The aim was to find the strain along [110] under uniaxial stress that brings the density of GaN (zinc blende) to 6.126 g/cm³, within 0.005 g/cm³. I calculated it with r2SCAN in VASP. The answer has to come from runs at -1.6, -0.8, 0, +0.8 and +1.6 %, as I cannot run at any other setting.

The first run, at +0.8 %, gives 6.054 g/cm³. The current value is too low. From physics, stretching a crystal usually lowers its density. The next setting is therefore 0 %, and there the value is 6.078 g/cm³. The linear estimate from the last two runs is about −1.60 %. I used −1.6 %, the nearest setting available, and it gives 6.128 g/cm³. That result lies close enough to the target of 6.126 g/cm³, and the search stops after three runs.